# Which biaxial strain in the (0001) plane gives Si (P6_3/mmc) the wanted minimum direct gap

We search for the biaxial strain in the (0001) plane that brings the minimum direct gap of Si (P6_3/mmc) to 1.31 eV, with a tolerance of 0.02 eV. Each run uses PBE in FLEUR. All structures had been relaxed beforehand with PBEsol. The calculations can be set up for the following settings and no others: -2.25, -1.5, -0.75 and 0 %.

At 0 %, the first calculation yields 1.05 eV. The first result, taken at an end of the range, was too low. This leaves only one direction open. Running with -0.75 % gives 1.18 eV.

A straight line through the last two runs reaches the target at about -1.50 %. The nearest available setting is -1.5 %, which gives 1.31 eV. The result lies within the tolerance, and the target of 1.31 eV is met after three runs.